The workflow calculates the Grüneisen parameter of 12 crystals of space group Imm2, one at a time. It stops when a result lies within 0.010 of 0.442. The calculations use PET-OMAD-S in UPET. For each candidate, the Debye temperature is already known from earlier calculations. The table shows these values.

\begin{tabular}{lr}
\hline
candidate & elastic Debye temperature (K) \\
\hline
AlGaInP3 & 364.84 \\
Al3Sb2P & 321.50 \\
AlIn2As3 & 258.35 \\
In3AsP2 & 269.11 \\
SiC & 912.82 \\
Ga3AsP2 & 365.43 \\
Al2InSb3 & 237.88 \\
SiGe & 366.33 \\
Cd2HgS3 & 191.32 \\
B3PN2 & 1338.71 \\
SiSn & 255.84 \\
AlCuPt & 319.79 \\
\hline
\end{tabular}

Earlier results cover crystals of space group Imm2. They show that a higher Debye temperature mostly comes with a larger Grüneisen parameter. The workflow uses this to pick candidates.

The first calculation is for Al3Sb2P. The Grüneisen parameter is 0.464. This result is too high. The next candidate therefore has a lower Debye temperature. It is AlCuPt, with a Debye temperature of 319.79 K. Its result is 2.359. AlCuPt breaks the expected tendency. Its result is further from the target than before. The Debye temperature is therefore not the only factor. Since the value is too high, the next crystal needs a lower Debye temperature. Cd2HgS3 has a Debye temperature of 191.32 K. Its calculated value is 0.443. The target of 0.442 is met by this crystal. The search stops after three runs.